# Control of the lattice parameter a of CdTe (wurtzite) by the pressure

For CdTe (wurtzite), we search for the pressure that gives a lattice parameter a of 4.5537 Å, within 0.0030 Å, using PBEsol as implemented in Quantum ESPRESSO. We compute this quantity only at 0, 0.5, 1, 1.5 and 2 GPa.

Starting at 0 GPa, we obtain a value of 4.5919 Å. With the current value too high, we turn to 1 GPa, because pressure usually shortens the lattice parameters. This run yields 4.5558 Å. We reach the target at 1 GPa, where the calculation gives 4.5558 Å.